Determination of the strain along [0001] under uniaxial stress at which Fe2Co3Pt (P-3m1) attains a prescribed uniaxial stress

The task is to find the strain along [0001] under uniaxial stress at which the uniaxial stress of Fe2Co3Pt (P-3m1) reaches -3.807 GPa, within 0.800 GPa. This is answered by calculations with PET-OMat-S in UPET. A run may be performed at each of the settings -2.4, -1.2, +1.2 and +2.4 %, but at no other setting.

The search begins at -2.4 %, where the result is -8.566 GPa. The current value is too low. It is known that more stretching needs more tensile stress, so the search continues with -1.2 %, which yields -3.973 GPa. The target is thus met within the tolerance, and the search concludes after two runs.